**A search over share of Ge replaced by Si for a chosen density of Ge (P4_32_12)**

The aim was to find the share of Ge replaced by Si at which the density of Ge (P4_32_12) reached 3.44 g/cm³, within 0.20 g/cm³. This was done with PBEsol calculations in the unnamed code. Runs could be performed only at 0, 33.3, 50, 75 and 100 %.

The first value obtained, at 33.3 %, was 4.93 g/cm³.
The value lay above the target, but one run did not indicate the direction of change. A second run at 75 % gave 3.54 g/cm³.
This was within the tolerance, and the search ended there.